At what thickness of a film with (100) faces does CdSb2 (Pna2_1) get a mean nearest-neighbour distance of 2.820 Å, within 0.001 Å? Calculations with PBE in VASP 6.6.1 answer that. Keep in mind that calculations could only be done for 5.7, 11.3, 17 and 22.7 Å.

A first run at 22.7 Å yields 2.836 Å. With the first run at the end of the range already too high, the search could only move one way. Running 11.3 Å gave 2.830 Å. That moved the right way but not far enough, so the next run is at 5.7 Å, further on. It gives 2.820 Å. That is within tolerance of the target, so the search stops here.